Using VASP with r2SCAN, we search for the strain along [001] under uniaxial stress giving GaIn3Te2Se2 (F222) a density of 5.746 g/cm³, within 0.007 g/cm³. Any run has to use one of -2, -1, 0, +1 and +2 %.

First, at 0 %: 5.728 g/cm³. It is known that stretching a crystal usually lowers its density. As the current value is too low, the search moves to -2 % and obtains 5.795 g/cm³. The linear estimate from the last two runs is about -0.5 %. At -1 %, the nearest setting available, the result is 5.761 g/cm³. Closest to 5.746 g/cm³ is -1 %, with 5.761 g/cm³, but it still lies outside the tolerance, as does its neighbour in the pair -1 % and 0 %. The target lies between their results. Drawing a straight line between them, it would be met at about -0.5 %.